Which strain along a shortest lattice vector under uniaxial stress gives the wanted minimum direct gap for As2Se3 (single layer)

Question: at which strain along a shortest lattice vector under uniaxial stress does the minimum direct gap of As2Se3 (single layer) come to 0.82 eV, within 0.01 eV? I answer it with LDA calculations in Quantum ESPRESSO. I can only run the calculation at -2.4, -1.2, 0, +1.2 and +2.4 %.

At +1.2 % the result is 0.80 eV. Too low. One run does not show which way to go, so I try -1.2 %. It gives 0.90 eV. The results at -1.2 % and +1.2 % bracket the target. At 0 %, between them, I get 0.85 eV. The search ends without a match. 0 % and +1.2 % are neighbouring settings whose results bracket 0.82 eV, yet both miss the tolerance. I keep +1.2 % as the closest, at 0.80 eV. Interpolating linearly, 0.82 eV would be reached at about +0.7 %.

The table lists every run so far, in the order of execution.

| strain (%) | minimum direct gap (eV) |
|---|---|
| 1.2 | 0.80 |
| -1.2 | 0.90 |
| 0 | 0.85 |